Searching among crystals that contain scandium for a prescribed band gap

There are 12 crystals that contain scandium to choose from, and the aim is a band gap of 1.154 eV, within 0.200 eV. Each candidate's band gap is computed separately at the r2SCAN level in VASP 6.6.1.

Earlier calculations give the mean nearest-neighbour distance of each candidate, as listed in the table below.

| candidate | structure | mean nearest-neighbour distance (Å) |
|---|---|---|
| Y3ScB8 | P6/mmm | 2.13 |
| YScAl2As4 | I4/mmm | 2.73 |
| KScTi2O6 | Pmm2 | 1.95 |
| Cs2KScI6 | Fm-3m | 3.23 |
| Sc3AlGaN5 | Cm | 2.12 |
| MgSc2SnO6 | Imm2 | 2.02 |
| Mg2Sc3AlO8 | R-3m | 1.99 |
| ScNbB2 | Pmc2_1 | 2.14 |
| Y2ScGaO6 | R3 | 2.08 |
| LuSc2AlO6 | P-6m2 | 2.01 |
| Sc3GaO6 | R3 | 2.02 |
| Y3Sc2InN6 | P2/m | 2.33 |

The choice is guided by earlier results for crystals that contain scandium, in which the band gap is mostly smaller where the mean nearest-neighbour distance is larger.

1. The calculation for MgSc2SnO6, the first candidate, yields 2.141 eV.
2. This is too high, so a crystal with a larger mean nearest-neighbour distance is taken next: ScNbB2, whose mean nearest-neighbour distance is 2.14 Å. It gives 0.000 eV.
3. The two most recent results, taken as lying on a straight line, indicate a mean nearest-neighbour distance of approximately 2.08 Å. Y2ScGaO6, with 2.08 Å, is closest to this and yields 4.853 eV.
4. As the result exceeds the target, the next candidate should have a larger mean nearest-neighbour distance. Y3ScB8, with 2.13 Å, yields 0.000 eV.
5. As the result falls short of the target, the next candidate should have a smaller mean nearest-neighbour distance. Sc3AlGaN5, with 2.12 Å, yields 1.223 eV.

This is the crystal that was looked for, and no further candidates need be examined.